We seek, among 10 films that contain arsenic, a crystal with an ionisation energy of 5.51 eV. A deviation of 0.02 eV is accepted. Each candidate is calculated separately with PBEsol, using ABINIT 10.8.3. Each candidate's band gap is available from earlier calculations. These values appear in the table that follows.

```
candidate	crystal structure	film	band gap (eV)
Al6SbAsP4(010)	Cm	17.9 Å	0.513
AlB2Sb2As(11-20)	P3m1	3.8 Å	1.016
Ga3As2P(11-20)	P3m1	7.9 Å	0.972
Al2AsP(11-20)	R3m	5.9 Å	0.267
Al2GaAs3(100)	I-4m2	4.0 Å	1.731
Al2GaAs2P(11-20)	P3m1	7.9 Å	1.054
AlGa2AsP2(010)	Cm	7.8 Å	1.090
AlGaAsP(11-20)	P3m1	9.8 Å	1.319
Ga5As2P3(11-20)	R3m	5.9 Å	0.239
AlGa2As2P(010)	Cm	7.9 Å	1.032
```

Earlier results suggest a rule that holds for films that contain arsenic. Where the band gap is larger, the ionisation energy is mostly higher as well. We follow this rule in choosing candidates.

We begin with Ga3As2P(11-20). The result is 5.08 eV. The value is too low. A larger band gap is called for, so AlGaAsP(11-20) comes next (1.319 eV). The result is 5.34 eV. The result lies below the target. We therefore turn to a crystal with a larger band gap: Al2GaAs3(100), at 1.731 eV. Its value is 5.52 eV. The search is complete after three runs. This is the crystal sought.